Target: a band gap of 4.372 eV ± 0.200 eV, sought among 10 crystals of two elements. Each candidate is a separate r2SCAN+D3(BJ) calculation in VASP. All structures were relaxed with PBE in an earlier step, and were not relaxed again for these calculations. The table below gives the known mean atomic mass for every candidate.

```
candidate     structure  mean atomic mass (u)
MgTe           wurtzite                    76
InSb               Pmmn                   118
MgH2             rutile                     9
TeO2         P2_12_12_1                    53
CeSn3        Cu3Au type                   124
Li2Te      antifluorite                    47
CO2               I-4m2                    15
AgPb3        Cu3Au type                   182
GaN            wurtzite                    42
InBi             P4/nmm                   162
```

The choice was guided by earlier results for crystals of two elements: where the mean atomic mass is higher, the band gap is mostly smaller.

Starting with MgTe, the calculated band gap is 3.050 eV. To bring the value up, a candidate with a lower mean atomic mass is needed. Li2Te, whose mean atomic mass is 47 u, gives 2.939 eV. Li2Te did not follow the expected tendency and moved away from the target, so mean atomic mass is only a partial guide. Further candidates follow. To bring the value up, a candidate with a lower mean atomic mass is needed. MgH2, whose mean atomic mass is 9 u, gives 4.345 eV. The search ends with this crystal, whose result is within the tolerance.